## Screening crystals of space group Immm for a target formation energy

Suppose a formation energy of −1.0885 eV/atom is required, within 0.1000 eV/atom. Which of 14 crystals of space group Immm provides it? We calculate candidates one at a time, using the unnamed code with r2SCAN. The mean nearest-neighbour distance of each candidate is known from earlier calculations and is listed in the table below.

| candidate | mean nearest-neighbour distance (Å) |
|---|---|
| NiCu2 | 2.486 |
| ZrTa6C7 | 2.232 |
| TiSi3O8 | 1.782 |
| Sc4GaN5 | 2.202 |
| TaNb2C3 | 2.228 |
| SrMg2O3 | 2.122 |
| TaNb2N3 | 2.171 |
| IrW3O8 | 1.976 |
| HfTi2C3 | 2.191 |
| Mg4ZnO5 | 2.100 |
| CoW2B2 | 2.096 |
| TiGe3O8 | 1.887 |
| Cd3Se2S | 2.773 |
| Ir3WO8 | 1.961 |

For crystals of space group Immm, a larger mean nearest-neighbour distance mostly goes with a higher formation energy, as earlier results show. We use this to choose.

For SrMg2O3, the first candidate, the result is −2.9048 eV/atom. Too low, then. Next is NiCu2, whose mean nearest-neighbour distance of 2.486 Å is larger, and it yields 0.0432 eV/atom. Next, a linear estimate gives a mean nearest-neighbour distance of about 2.346 Å, and ZrTa6C7, with 2.232 Å, is the closest candidate left. It gives −0.7949 eV/atom. From a linear estimate, the target corresponds to a mean nearest-neighbour distance near 2.143 Å. The closest remaining crystal is TaNb2N3, at 2.171 Å, and its result is −1.0801 eV/atom. Since this crystal meets the target, the search is complete after four runs.